We search among 10 crystals that contain indium for a crystal with a volume per atom of 29.9 Å³, within 0.6 Å³. We calculate the volume per atom for one candidate at a time with PET-OMat-S+D3(BJ) in UPET.

The candidates and their known mean atomic mass are as follows.

| candidate | structure | mean atomic mass (u) |
|---|---|---|
| NbInO4 | I-4m2 | 45.29 |
| Sc4InN5 | I4/m | 36.47 |
| InB3N4 | Imm2 | 25.41 |
| InAlN2 | P-4m2 | 42.45 |
| Al3In3Bi3As2P | Cm | 102.76 |
| AlGaIn2S6 | R3 | 51.87 |
| Sc5InN6 | P4/mmm | 35.30 |
| In4AsP3 | Amm2 | 78.39 |
| Al3Ga4InN8 | R-3m | 36.67 |
| Ga3InN4 | R3m | 47.50 |

Among crystals that contain indium, earlier results indicate that the mean atomic mass and the volume per atom mostly rise together, with a higher mean atomic mass pointing to a larger volume per atom. This guides the search.

For InB3N4, the first candidate, the calculation gives 11.6 Å³. Since the result is too low, the next candidate has a higher mean atomic mass. Al3In3Bi3As2P (102.76 u) gives 29.7 Å³. With this result inside the tolerance, the search identifies this crystal and concludes after two runs.